# Searching crystals that contain sulfur for a target Young's modulus

We look for a Young's modulus of 36.1 GPa, within 3.0 GPa, among 12 crystals that contain sulfur. Each candidate is calculated in turn with PET-MAD-S 1.6+D3(BJ) in UPET 0.3.1.

Earlier calculations give the following values of volume per atom for the candidates.

<table>
<tr><th>candidate</th><th>structure</th><th>volume per atom (Å³)</th></tr>
<tr><td>ZrHfTi2S8</td><td>P3m1</td><td>20.806</td></tr>
<tr><td>CaS</td><td>rock salt</td><td>22.794</td></tr>
<tr><td>Ga3In5Se6S2</td><td>P3m1</td><td>26.739</td></tr>
<tr><td>Mg2Cd2Te2SeS</td><td>Pmm2</td><td>29.281</td></tr>
<tr><td>MoSeS</td><td>R3m</td><td>19.161</td></tr>
<tr><td>MoS2</td><td>R3m</td><td>17.817</td></tr>
<tr><td>Bi4S4BrCl3</td><td>Pm</td><td>26.212</td></tr>
<tr><td>Zn3HgS4</td><td>P3m1</td><td>20.736</td></tr>
<tr><td>NaGaTeS</td><td>R3m</td><td>28.912</td></tr>
<tr><td>ZrSn3Se4S4</td><td>P3m1</td><td>24.396</td></tr>
<tr><td>AlPSe2S2</td><td>P-4</td><td>25.820</td></tr>
<tr><td>Cd3Hg2Se2S3</td><td>R3m</td><td>26.606</td></tr>
</table>

For crystals that contain sulfur, earlier results suggest that volume per atom and Young's modulus move in opposite directions: a larger volume per atom usually means a lower Young's modulus. This is how the candidates are chosen.

1. The first candidate is ZrHfTi2S8, with a Young's modulus of 66.2 GPa.
2. That is above the target, so the next candidate has a larger volume per atom: ZrSn3Se4S4, at 24.396 Å³. It gives 57.3 GPa.
3. Since the value lies above the target, we take Cd3Hg2Se2S3, whose volume per atom is larger at 26.606 Å³. Its result is 36.3 GPa.

This crystal is the one that was looked for, so the search stops here.